We want the band gap of CaF2 (rutile) to be 6.77 eV, give or take 0.01 eV. The setting we change is the biaxial strain in the (001) plane. Each run is a PBE calculation in FLEUR. The calculations can be done at 0, +1.2, +2.4 and +3.6 %. No other settings are available.

The first run, at +1.2 %, gives 6.74 eV.

We are below the target, but one run gives no direction. The second run, at 0 %, gives 6.77 eV.

The search ends here, after two runs, since this result meets the target within the tolerance.